# Searching crystals that contain tellurium for a target maximum zone-centre phonon frequency without LO shift

There are 12 crystals that contain tellurium to choose from. We want a maximum zone-centre phonon frequency without LO shift of 154 cm⁻¹, with a tolerance of 6 cm⁻¹. SIESTA computes one candidate at a time with PBEsol+D3. The table gives the mean nearest-neighbour distance for each candidate. These values come from earlier calculations.

```
candidate           mean nearest-neighbour distance (Å)
BiSbTeSe2 (R3m)                                    2.91
Zn2TeSe (P3m1)                                     2.49
Cd4TeS3 (P3m1)                                     2.52
AlCuTe2 (I-42d)                                    2.56
CdHgTeS (R3m)                                      2.58
In2TeSe (P6_3mc)                                   2.74
Ga2TeSe (R3m)                                      2.50
CdTe (zinc blende)                                 2.80
Al2TeSe (R3m)                                      2.55
Mg4TeSe3 (P-43m)                                   2.60
Ga2TeSe (P3m1)                                     2.50
Hg5TeSe4 (I-4m2)                                   2.67
```

We limit the rule to crystals that contain tellurium. For these, earlier results show that a larger mean nearest-neighbour distance mostly means a lower maximum zone-centre phonon frequency without LO shift. The next candidate is chosen accordingly. The first calculation is for Hg5TeSe4. It yields 187 cm⁻¹. This is too high. So a crystal with a larger mean nearest-neighbour distance comes next. That is CdTe, with a mean nearest-neighbour distance of 2.80 Å. It gives 158 cm⁻¹. This crystal meets the target of 154 cm⁻¹. The search stops here.